# Screening of films with (100) faces for ionisation energy

The task is to identify which of 14 films with (100) faces has an ionisation energy of 5.64 eV, within 0.20 eV. The ionisation energy is calculated for one candidate at a time with PBEsol in CP2K. The calculations were performed on structures that had been relaxed beforehand with r2SCAN. For each candidate, the band gap is already known from previous calculations and is listed below.

| candidate | crystal structure | film | band gap (eV) |
|---|---|---|---|
| Li2MgZrO4(100) | I-4m2 | 8.4 Å | 3.9 |
| Al4GaSb5(100) | Imm2 | 4.4 Å | 1.4 |
| BaSrCa2Sb2O(100) | I4mm | 9.6 Å | 0.5 |
| BaCdAsF(100) | P4/nmm | 6.6 Å | 0.7 |
| Al2InSb3(100) | I-4m2 | 8.9 Å | 0.7 |
| Li2CN2(100) | I4/mmm | 5.5 Å | 3.5 |
| GeSnO4(100) | I-4m2 | 5.9 Å | 1.2 |
| Sr2MgWO6(100) | I4/m | 5.5 Å | 2.8 |
| MgTaNbO6(100) | P-42_1m | 4.7 Å | 3.1 |
| ZrHf3O8(100) | Cmmm | 6.8 Å | 3.9 |
| LaCuSeO(100) | P4/nmm | 4.0 Å | 1.1 |
| Ga2AsN(100) | Pmn2_1 | 5.4 Å | 0.9 |
| CaCu2O3(100) | Pmmn | 4.1 Å | 0.3 |
| Cs2PdI6(100) | I4/mmm | 9.2 Å | 0.9 |

Previous results for films with (100) faces suggest that a larger band gap is mostly accompanied by a higher ionisation energy. The next candidate is chosen on this basis.

1. The search begins with Sr2MgWO6(100). Its ionisation energy is calculated as 4.94 eV.
2. With the result too low, a candidate with a larger band gap is selected, namely Li2CN2(100) at 3.5 eV. It yields 4.92 eV.
3. The value for Li2CN2(100) departs from the target in the direction opposite to that expected. Factors other than the band gap are therefore involved. The search is continued. To raise the result, the next crystal has a larger band gap: Li2MgZrO4(100), at 3.9 eV. Its calculation gives 5.47 eV.

This is the crystal that was sought, and the search ends.